Target for this search: an ionisation energy of 5.31 eV, within 0.09 eV, among 12 films that contain nitrogen. The candidates are calculated one by one with PBEsol in SIESTA 5.4.2. The candidates and their band gap, as obtained in earlier calculations, are as follows.

| candidate | crystal structure | film | band gap (eV) |
|---|---|---|---|
| ScIn3N4(10-10) | – | 12 Å, Sc at the surface | 0.85 |
| LiZnN(110) | – | 10 Å, Li at the surface | 0.69 |
| InAlN2(11-20) | P3m1 | 9.9 Å | 1.12 |
| In4As2PN(11-20) | R3m | 10.2 Å | 0.45 |
| Ge15As2N18(0001) | – | 8 Å, As at the surface | 0.85 |
| BeInN(001) | Cmce | 5.0 Å | 0.81 |
| Ga3InN4(010) | Cm | 6.5 Å | 1.35 |
| Y2Sc3N5(010) | Immm | 4.7 Å | 0.38 |
| In5As3N2(11-20) | R3m | 7.9 Å | 0.49 |
| Al3InN4(11-20) | P3m1 | 6.4 Å | 1.59 |
| Ga2PN(11-20) | R3m | 3.5 Å | 2.42 |
| TaSeN(010) | P2_1/c | 5.7 Å | 0.49 |

Earlier results for films that contain nitrogen show that those with a larger band gap mostly have a higher ionisation energy. This trend guides the choice of candidates here.

The search began with In5As3N2(11-20). Its ionisation energy came out as 4.88 eV.

The result falls short of the target. The next candidate is therefore LiZnN(110), whose band gap is larger at 0.69 eV. Its result was 3.72 eV.

For LiZnN(110), the result moved in the wrong direction. This shows that the band gap is not all that matters. The search continues with the remaining candidates. As the value is too low, the search moved to a larger band gap, choosing Ga3InN4(010) (1.35 eV). The calculation gave 5.60 eV.

A linear estimate from the last two results placed the target at a band gap of about 1.25 eV. The nearest candidate left was InAlN2(11-20) (1.12 eV), which gave 5.27 eV.

The result matches the target of 5.31 eV, so this is the crystal that was looked for. The search took four runs.